Which of 14 crystals of four elements has a mean nearest-neighbour distance of 2.579 Å, within 0.060 Å? I calculate the mean nearest-neighbour distance with PET-MAD-S 1.6 in UPET 0.3.1, one candidate at a time.

For every candidate I already know the mean atomic mass, as the following table shows.

| candidate | structure | mean atomic mass (u) |
|---|---|---|
| Ba2SrTi3O9 | P4mm | 43.3 |
| TlPbI2Cl | P4/mmm | 140.2 |
| CsPbIBr2 | Pmmm | 125.4 |
| GaIn4Sb3P2 | Imm2 | 95.6 |
| AlIn2B5N8 | P3m1 | 26.4 |
| MgVAsO6 | Cm | 27.4 |
| LiIn2TlC2 | P-6m2 | 77.5 |
| NbAl3Cu3Mo | Pm | 57.6 |
| ZrCu2WO6 | R-3 | 49.8 |
| AlInSn4P2 | P-6m2 | 84.8 |
| SnPb4SeS4 | Imm2 | 115.5 |
| Ca2Y2Sb2C | P-6m2 | 73.4 |
| TiBN2Cl | I-4m2 | 24.4 |
| Ba2Tl2CuO6 | I4/mmm | 76.6 |

Within crystals of four elements, the earlier data show that a higher mean atomic mass usually means a larger mean nearest-neighbour distance. This guides which crystal I look at next.

I begin the search with TiBN2Cl and obtain a mean nearest-neighbour distance of 1.750 Å. To bring the value up, I go to a crystal with a higher mean atomic mass: LiIn2TlC2 (77.5 u). It gives 2.235 Å. The linear estimate from the last two results is a mean atomic mass of about 115.2 u. Among the remaining crystals, SnPb4SeS4 with 115.5 u is nearest, and its result is 2.965 Å. If I draw a straight line through the last two results, the target falls at a mean atomic mass of about 95.4 u. The closest remaining candidate is GaIn4Sb3P2, at 95.6 u, and it yields 2.575 Å. This is the crystal I was looking for, so the search ends here.